### The biaxial strain in the (0001) plane at which FeSe (NiAs type) reaches a given maximum atomic spin moment

For FeSe (NiAs type), which biaxial strain in the (0001) plane gives a maximum atomic spin moment of 2.049 μB, within 0.010 μB? Each run is an LDA calculation in GPAW 26.7.0. A relaxation with PBE preceded these calculations. Only the following settings are available: -1.5, -0.75, 0, +0.75 and +1.5 %.

The first run is at +0.75 %. It gives 2.121 μB. This is too high. One run does not show the direction. A second run at +1.5 % gives 2.170 μB. By a linear estimate the target lies near -0.35 %. The nearest setting available is 0 %. Result: 2.070 μB. Go further in the same direction. At -0.75 %, the result is 2.012 μB. No setting meets the tolerance. -0.75 % and 0 % are neighbouring settings. The target 2.049 μB lies between their results, but neither result is close enough. The closer one is 0 %, with 2.070 μB. A straight line between the two results reaches the target at about -0.27 %.